## A screen of single layers for a chosen electron affinity

The question was which of 14 single layers had an electron affinity of 3.738 eV, within 0.070 eV. We calculated the electron affinity one candidate at a time, with PBE in GPAW 26.7.0. The crystal structures had been relaxed with PBEsol before these calculations.

The band gap of every candidate was already known from earlier calculations. Here they are.

```
candidate     band gap (eV)
SnSe2                   0.8
MgBi2Se4                1.0
GeSn3O4                 2.4
Bi2Sb4Te9               0.7
ZrPtSn2Se4S4            0.6
HgSbSeS2                1.1
HfSn3Se2S6              0.6
Zr2SeS3                 0.6
As2Te3                  0.8
Sc2Te2Se                0.1
CdBiSe2Cl               0.8
As4SeS5                 1.8
CdBiClO2                3.2
In2Sb4Te9               0.2
```

We relied on a trend seen in single layers. Where the band gap was larger, the electron affinity was mostly smaller. The next candidate was picked on that basis.

First came SnSe2. Its electron affinity was 5.148 eV.

Too high. The next candidate needed a larger band gap. GeSn3O4 had 2.4 eV and gave 2.830 eV.

Fitting a straight line to the last two results gave a band gap of about 1.8 eV. The next run was on As4SeS5, with 1.8 eV. The value was 3.763 eV.

That was within the tolerance, so this crystal was the one sought. No more crystals were tried.